# Finding the strain along [001] under uniaxial stress that gives ZrRuSi (Pnma) a desired volume per atom

The aim here is to find the strain along [001] under uniaxial stress at which ZrRuSi (Pnma) has a volume per atom of 15.784 Å³ to within 0.004 Å³. We address this with PBEsol in the unnamed plane-wave code. Runs are available at -2.4, -1.2, 0, +1.2 and +2.4 % and at no other settings.

A first run at 0 % returns 15.808 Å³.
The value so far is too high. Since stretching a crystal usually gives it more volume, the next run moved to -2.4 %, which gave 15.762 Å³.
Following a straight line through the two most recent runs, we expect the target around -1.3 %. At -1.2 %, the nearest available setting, we obtain 15.783 Å³.
This is close enough to 15.784 Å³ to satisfy the tolerance, and the search stops at this point.